Among 8 crystals that contain tungsten, one with a formation energy of −0.573 eV/atom within 0.020 eV/atom is sought. Candidates are calculated one after the other with r2SCAN using VASP.

Previous calculations have established the mean nearest-neighbour distance of each candidate. The table below presents these values.

| candidate | structure | mean nearest-neighbour distance (Å) |
|---|---|---|
| WSnTe4 | P2/m | 2.7682 |
| TaWMo4 | Cmme | 2.7244 |
| HfWO5 | Pmc2_1 | 1.8470 |
| HfW2Si3Ge3 | I4mm | 2.6569 |
| CuPtW2 | Pmm2 | 2.6808 |
| WSnS4 | P-4m2 | 2.4728 |
| TaW2Mo | C2/c | 2.7618 |
| PtIrW2 | Pmm2 | 2.7428 |

As earlier results for crystals that contain tungsten show, those with a larger mean nearest-neighbour distance mostly have a higher formation energy as well, and this relationship informs the order in which candidates are examined.

Starting with TaW2Mo, the calculated formation energy is −0.077 eV/atom. To lower the result, a candidate with a smaller mean nearest-neighbour distance is selected, namely HfW2Si3Ge3 (2.6569 Å). It yields −0.133 eV/atom. Since the result exceeds the target, the next candidate is chosen with a smaller mean nearest-neighbour distance. This is WSnS4, with a mean nearest-neighbour distance of 2.4728 Å, and its calculation yields −0.567 eV/atom. The result matches the target of −0.573 eV/atom within the tolerance, so this crystal is identified as the one sought.